At which biaxial strain in the (010) plane does the mean nearest-neighbour distance of AlNi (C2/m) reach 2.4611 Å, within 0.0030 Å? I answer this with r2SCAN calculations in VASP. I can give results for -2, -1, 0, +1 and +2 % only, since these are the settings at which runs are possible.

The run at −2 % comes first and gives 2.4078 Å. So far the result is too low, and stretching a crystal usually moves its atoms apart. I therefore tried −1 % next and got 2.4233 Å. The last two runs, joined by a straight line, point to about +1.4 %. I take +1 % as the nearest setting and obtain 2.4526 Å. From a straight line through the last two points, the target should lie at about +1.6 %. The closest setting I can use is +2 %, and it gives 2.4605 Å. This result is within the tolerance, which ends the search after four runs.